Screening of crystals that contain gallium for a chosen band gap

Among 13 crystals that contain gallium, I searched for one whose band gap is 1.794 eV to within 0.040 eV. Each candidate was calculated separately with PBE+D3(BJ) in the unnamed code.

From earlier calculations I already have the mean nearest-neighbour distance for every candidate, as shown in the following table.

\begin{tabular}{lrr}
\hline
candidate & structure & mean nearest-neighbour distance (Å) \\
\hline
Ga2In2TeS3 & R3m & 2.520 \\
AlGa2In3Se6 & Cm & 2.568 \\
GaInN2 & P-4m2 & 2.024 \\
GaS & zinc blende & 2.523 \\
GaInTeSe & Cm & 2.596 \\
GaSbTe2S & R3m & 2.767 \\
GaInSe2 & C2/m & 2.585 \\
Al2GaBN4 & P-6m2 & 1.758 \\
GaTlTeSe & P-6m2 & 2.652 \\
Li2Ga2Se3S & P3m1 & 2.444 \\
GaInS2 & P-6m2 & 2.442 \\
GaS & NiAs type & 2.619 \\
GaInSeS & R3m & 2.506 \\
\hline
\end{tabular}

For crystals that contain gallium, earlier results show that a larger mean nearest-neighbour distance mostly goes with a smaller band gap, and I choose the next candidate on that basis.

I began with GaTlTeSe, whose band gap I calculated as 0.000 eV.

Since the value falls short of the target, I took Al2GaBN4, whose mean nearest-neighbour distance is smaller at 1.758 Å. The result was 1.795 eV.

This is the crystal the search was meant to find, and no further candidates need checking.